Which of 10 crystals of space group R3m has an effective electron mass of 0.144 mₑ, within 0.010 mₑ? We calculate the effective electron mass one candidate at a time with LDA in SIESTA. We took structures that had already been relaxed with PBE.

From earlier calculations, the minimum direct gap is already known for every candidate:

| candidate | minimum direct gap (eV) |
|---|---|
| Mg2Zn2CdO5 | 0.65 |
| AlGa3InP5 | 1.05 |
| MgZn4S5 | 2.14 |
| Zn3Cd2SeS4 | 1.18 |
| Y2Sc2GaN5 | 1.08 |
| ZnSiN2 | 0.78 |
| Si6SnC7 | 2.33 |
| Al4GaSb5 | 0.47 |
| Ga5As2P3 | 0.66 |
| Al5As2P3 | 2.02 |

Earlier results for crystals of space group R3m show that those with a larger minimum direct gap mostly have a larger effective electron mass, which helps choose where to look next.

1. Our first calculation is for Ga5As2P3 and gives 0.053 mₑ.
2. Below the target. Zn3Cd2SeS4 has a larger minimum direct gap, 1.18 eV, and gives 0.119 mₑ.
3. Too low a value calls for a larger minimum direct gap. The candidate Al5As2P3, with 2.02 eV, is calculated next and gives 0.326 mₑ.

No candidate left to try has a minimum direct gap between 1.18 eV and 2.02 eV, which is where the results so far and the search rule place the wanted crystal. The search therefore ends without finding it. For reference, the closest value was 0.119 mₑ, for Zn3Cd2SeS4.